**A hunt through crystals that contain tantalum for a given density**

The search covers 14 crystals that contain tantalum. The goal is a density of 7.08 g/cm³, within 0.30 g/cm³. One by one, candidates get an r2SCAN calculation in the unnamed plane-wave code.

One property is known from the start: the mean atomic mass. The table lists it for every candidate.

| candidate | mean atomic mass (u) |
|---|---|
| SrTaN2 (P6_3/mmc) | 74.15 |
| TaSb (zinc blende) | 151.35 |
| Ta3Si (Cu3Au type) | 142.73 |
| KTaO3 (P4mm) | 53.61 |
| Ba2TaBiO6 (Fm-3m) | 76.06 |
| Ta2C (P4/nmm) | 124.64 |
| Ta2C (CdI2 type) | 124.64 |
| Ta3Si (Fm-3m) | 142.73 |
| TaF3 (ReO3 type) | 59.49 |
| LiTaO3 (R3c) | 47.18 |
| Ta4O (P4/mmm) | 147.96 |
| Ta2H (C222) | 120.97 |
| TaC (rock salt) | 96.48 |
| Ta3N (P-3m1) | 139.21 |

For crystals that contain tantalum, earlier results point one way. When the mean atomic mass is higher, the density is mostly higher too. That helps decide which candidate to try.

The search begins with Ta3Si (Cu3Au type). The calculation gives 14.18 g/cm³. That is too high. So the next crystal should have a lower mean atomic mass. We pick Ba2TaBiO6, with 76.06 u. It gives 7.93 g/cm³. A straight line through the last two results puts the target at a mean atomic mass of about 66.99 u. Of the crystals left, SrTaN2 comes closest, at 74.15 u. It gives 9.37 g/cm³. Against expectation, SrTaN2 moved the value away from the target. The mean atomic mass is only part of the story. We keep looking. To bring the value down, we need a lower mean atomic mass. KTaO3 has 53.61 u and gives 7.01 g/cm³. That matches the target of 7.08 g/cm³. The search ends here, after four runs.